In this exercise we ask at which biaxial strain in the (0001) plane the in-plane stress of Al4Te2SeS (P3m1) reaches 1.5 GPa, within 0.2 GPa. We answer it with PBE+D3(BJ) calculations in GPAW. The available settings are limited to -1.6, -0.8, +0.8 and +1.6 %.

Our first try is at +0.8 %, and it comes out at 0.8 GPa.

So far the result is too low. Here it helps that more stretching needs more tensile stress. Following that, we move to +1.6 %, which gives 1.5 GPa.

This is within the tolerance, so the search ends here.